**Biaxial strain in the (100) plane and the mean nearest-neighbour distance of Ca3ZnF8 (Cmmm): locating a target value**

The task is to find the biaxial strain in the (100) plane at which Ca3ZnF8 (Cmmm) has a mean nearest-neighbour distance of 2.1330 Å. A deviation of 0.0020 Å is allowed. Each run is a calculation with MACE-MPA-0, done in MACE. The runs can be done at -3.6, -2.4, -1.2 and 0 %. No other settings are possible.

First, a run at 0 %. This gives 2.1685 Å. We have a value that is too high. It is known that stretching a crystal usually moves its atoms apart. This points to -1.2 % as the next setting. That run gives 2.1596 Å. The last step went the right way, but not far enough. So the next run is at -2.4 %, further on. It gives 2.1468 Å. A linear estimate from the last two runs gives about -3.7 %. The nearest available setting is -3.6 %. There we get 2.1321 Å. This is within the tolerance, so the search ends.